# ScInO3 (P6_3/mmc): adjusting biaxial strain in the (0001) plane to reach a given minimum direct gap

At what biaxial strain in the (0001) plane does ScInO3 (P6_3/mmc) have a minimum direct gap of 2.40 eV, to within 0.01 eV? I find out with calculations in VASP, using PBEsol. The available settings are limited to -0.75, 0, +0.75 and +1.5 %. No other settings can be run.

The first run, at 0 %, gives 2.30 eV. This lies too low, but from one point I cannot tell which way the setting should move. A second run at +0.75 % gives 2.21 eV.

On a straight line through the last two runs the target lies at about -0.83 %, so I go to -0.75 %, the nearest setting on offer. It gives 2.40 eV. This meets the target of 2.40 eV within the tolerance, so no further run is needed.